# Among crystals of space group Pmc2_1, one crystal with the wanted minimum optical phonon frequency

The task is to find, among 12 crystals of space group Pmc2_1, one whose minimum optical phonon frequency equals 76 cm⁻¹ to within 4 cm⁻¹. Candidates are calculated one after another with PBEsol, using Quantum ESPRESSO. Earlier calculations provide the volume per atom of each candidate, as listed below.

```
candidate  volume per atom (Å³)
GaInN2                     13.2
HfSiC2                     12.5
AlGaAsP                    21.5
Al2PN                      14.7
CaF2                       13.9
TaNbO5                     17.2
InAlN2                     12.7
InBPN                      13.6
AgHS                       16.5
LiTeH                      22.2
NiIrSi2                    13.0
LiHS                       15.2
```

For crystals of space group Pmc2_1, earlier work suggests a general tendency: where the volume per atom is larger, the minimum optical phonon frequency is mostly lower. The search makes use of this.

For AlGaAsP, the first crystal examined, the result is 68 cm⁻¹. The result falls short of the target, and the search turns to a smaller volume per atom. The choice is TaNbO5, at 17.2 Å³, which yields 54 cm⁻¹. Here the rule of thumb fails: TaNbO5 moves the result away from the target, showing that the volume per atom does not tell the whole story. The search carries on. With the value below the target, LiHS is chosen for its smaller volume per atom of 15.2 Å³. Its result is 42 cm⁻¹. Despite its volume per atom, LiHS leaves the value further from the target than before. The guide is imperfect, and the search goes on from here. Since the value is too low, the next candidate should have a smaller volume per atom. HfSiC2, with 12.5 Å³, gives 74 cm⁻¹. This crystal fulfils the requirement, and no further candidates need to be examined.